## Which biaxial strain in the (100) plane yields the wanted strain normal to the plane in Ga4SbAsP2 (Pmm2)

Which biaxial strain in the (100) plane gives Ga4SbAsP2 (Pmm2) a strain normal to the plane of 1.12 %? A deviation of up to 0.10 % is accepted. The strain normal to the plane is calculated with PBE in VASP. The choice of setting is limited to -2, -1, +1 and +2 %.

At -1 %, the result is 0.52 %.
The result is too low, and a crystal that is stretched in a plane usually gets thinner across it. So -2 % is the next setting. It yields 1.11 %.
This is within the tolerance. The search ends.